Question: at which thickness of a film with (10-10) faces does the mean nearest-neighbour distance of TiSiC2 (P6_3mc) reach 1.8651 Å, within 0.0020 Å? Calculations with PET-OMat-S in UPET 0.3.1 are used to answer it. Only the following settings can be checked: 5.5, 8.3, 11.1 and 13.8 Å.

Starting at 8.3 Å yields 1.8773 Å. That is too high, and one run does not show which way to go. A second run at 5.5 Å gives 1.8656 Å. Since this is within tolerance, the search ends after two runs.